### Choice of thickness of a film with (111) faces for a target minimum direct gap in SrF2 (fluorite)

This entry determines, by HSE06@PBE calculations in GPAW, the thickness of a film with (111) faces at which SrF2 (fluorite) attains a minimum direct gap of 8.38 eV within 0.01 eV. Before these calculations I relaxed the crystal structures with a different method, PBE. Only the settings 6.8, 10.1, 13.5 and 16.9 Å are open to calculation.

At 13.5 Å the result is 8.41 eV.

Too high. To find the direction I need a second point, and at 16.9 Å I obtain 8.44 eV.

The step took the value further from the target, so I move to 6.8 Å on the other side and obtain 8.32 eV.

Since 6.8 Å and 13.5 Å bracket the target, I try 10.1 Å, which lies between them, and get 8.38 eV.

This meets the target of 8.38 eV within the tolerance, so no further run is needed.